This section searches for the pressure that brings the minimum direct gap of Zr3HfO8 (R-3m) to 3.74 eV, to within 0.01 eV, using LDA calculations in SIESTA. The calculations start from structures that had been relaxed beforehand with PBEsol. Only the settings 0, 5, 10 and 20 GPa are available for runs.

The first run, at 0 GPa, gives 3.62 eV. The search began at the edge of the available settings, where the result came out too low. This leaves one direction open, and the run with 5 GPa gives 3.69 eV. A linear estimate from the last two results places the target near 8.6 GPa, so the next run is at 10 GPa, the closest setting. It gives 3.74 eV. This result, 3.74 eV at 10 GPa, lies within the tolerance, and the search ends after three runs.

Below, the same runs are summarized in a single table, ordered as they were carried out.

| pressure (GPa) | minimum direct gap (eV) |
|---|---|
| 0 | 3.62 |
| 5 | 3.69 |
| 10 | 3.74 |